### Biaxial strain in the (001) plane as a route to a target mean nearest-neighbour distance in In6AsP5 (Pm)

The question is at which biaxial strain in the (001) plane the mean nearest-neighbour distance of In6AsP5 (Pm) reaches 2.5577 Å, within 0.0007 Å. Calculations with PET-OMAD-S in UPET answer it. Calculations are available only at 0, +1, +2 and +3 %, so the answer must be chosen from these settings.

A first calculation at 0 % yields 2.5511 Å. The value so far is too low. Since stretching a crystal usually moves its atoms apart, the next run uses +2 %, which gives 2.5627 Å. From a linear estimate based on the last two runs, the target should lie near +1.1 %. The run at +1 %, the nearest available setting, gives 2.5579 Å. This meets the target of 2.5577 Å within the tolerance, and no further runs are needed.